**Tuning the minimum direct gap of SrTe (rock salt) through the pressure**

This search concerns SrTe (rock salt). We want its minimum direct gap to come to 2.22 eV, within 0.01 eV, by choosing the pressure. Each setting is calculated with WC in Elk 10.4.9. The crystal structures were relaxed beforehand with PBEsol. The runs are limited to 0, 0.5, 1 and 2 GPa.

A first run at 0 GPa gives 2.32 eV. The first run used the setting at one end of the range, and its result was too high. Only settings on one side of it are left. The next run uses 1 GPa. It gives 2.27 eV. A linear estimate from the last two runs points to about 2.00 GPa. We take the nearest setting, 2 GPa. The result is 2.21 eV. This result matches 2.22 eV within the tolerance. So the search is complete.